Runs with MACE-MPA-0 in MACE determine the strain along [11-20] under uniaxial stress at which MgZnO2 (R-3m) has a volume per atom of 9.933 Å³, within 0.004 Å³. Only the settings -1, -0.5, 0, +0.5 and +1 % are available for this search.

The search begins at +1 %, which yields 9.980 Å³. So far the result is too high, and stretching a crystal usually gives it more volume. The next run therefore uses 0 % and yields 9.934 Å³. The value falls within the tolerance of the target, which ends the search.